We search 10 crystals that contain magnesium for a formation energy of -1.6855 eV/atom. The tolerance is 0.0600 eV/atom. Candidates are calculated one at a time with LDA in VASP.

Earlier calculations give the mean nearest-neighbour distance of each candidate. The table lists these values.

```
candidate,structure,mean nearest-neighbour distance (Å)
Mg3Te2Se,P3m1,2.652
SrMg2InGe,I4mm,2.838
Mg2AsI,P3m1,2.586
MgCdPbO4,Imma,2.094
Mg2Zn3Te4Se,Imm2,2.602
MgVPO6,Cm,1.646
Y3MgN,Pm-3m,2.585
MgSiN2,Pna2_1,1.816
MgIn2GeO6,P-6m2,1.941
MgGePb2N4,I-4,2.011
```

Among crystals that contain magnesium, a larger mean nearest-neighbour distance mostly goes with a higher formation energy. Earlier results show this. It guides which candidate to try next. We start with MgIn2GeO6. The result is -2.0586 eV/atom. The last result is too low. So the next candidate has a larger mean nearest-neighbour distance: MgCdPbO4, at 2.094 Å. It gives -1.7271 eV/atom. This is the crystal we were looking for. Its result matches the target, -1.6855 eV/atom.